Problem: find the pressure for which the lattice parameter a of Pb3Te2Se (P-3m1) equals 4.486 Å within a tolerance of 0.005 Å. Calculations use PBE in CP2K. Consider only 0, 1, 2 and 3 GPa, since runs at any other setting are not possible here.

The run at 0 GPa returns 4.577 Å. The current result is too high. It is known that pressure usually shortens the lattice parameters. The search therefore moves to 1 GPa, which gives 4.542 Å.

From the last two runs, a linear estimate gives 2.6 GPa. The run at the nearest setting, 3 GPa, yields 4.483 Å. The result is within the tolerance of the target value, so no further run is needed. The search took three runs.